Calculations with PBEsol in GPAW 26.7.0, one candidate at a time, should find which of 9 crystals of three elements has a density of 5.7 g/cm³ within 0.2 g/cm³.

Each candidate comes with a known mean atomic mass, as listed below:

| candidate | structure | mean atomic mass (u) |
|---|---|---|
| Ba2ZnN2 | I4/mmm | 73.6 |
| PtSeS | P2_1/c | 102.0 |
| Al4Cu3Pt | P4/mmm | 61.7 |
| TiCO4 | F-43m | 20.6 |
| TaW2B6 | R-3m | 68.2 |
| TiAl3O6 | R3 | 22.5 |
| TiMn2Sn | Ama2 | 69.1 |
| InCuSn | I4mm | 99.0 |
| GaInS3 | Cc | 56.1 |

Among crystals of three elements, a higher mean atomic mass mostly goes with a higher density, as earlier results show. The search uses this to choose its candidates.

For TiAl3O6, the first candidate, the calculated density is 4.1 g/cm³. Since the value is too low, we choose GaInS3, with a higher mean atomic mass of 56.1 u. The calculation gives 3.9 g/cm³. Against the rule of thumb, GaInS3 takes us further from the target. The mean atomic mass does not decide the outcome alone. Since the value is too low, we choose Ba2ZnN2, with a higher mean atomic mass of 73.6 u. The calculation gives 5.6 g/cm³. The crystal thus fulfils the condition, and the search ends after three runs.